# Controlling the transverse strain of BeTe (zinc blende) through the strain along [111] under uniaxial stress

The aim was to find the strain along [111] under uniaxial stress at which the transverse strain of BeTe (zinc blende) reached 0.09 % within 0.02 %. This was determined from PBEsol calculations in GPAW 26.7.0. The grid of settings comprised -1, -0.5, +0.5 and +1 % only.

A first calculation was made at +1 % and gave -0.17 %. The run so far had given a value that was too low. The next setting, +0.5 %, was taken on the side indicated because a crystal that is stretched in one direction usually shrinks across it. It yielded -0.09 %. The straight line through the previous two runs crossed the target at about -0.62 %. At -0.5 %, the setting nearest to this, the value was 0.09 %. This was within the tolerance, and the search ended.

The table below lists the complete set of runs, ordered as they were carried out.

```
strain (%)  transverse strain (%)
1                           -0.17
0.5                         -0.09
-0.5                         0.09
```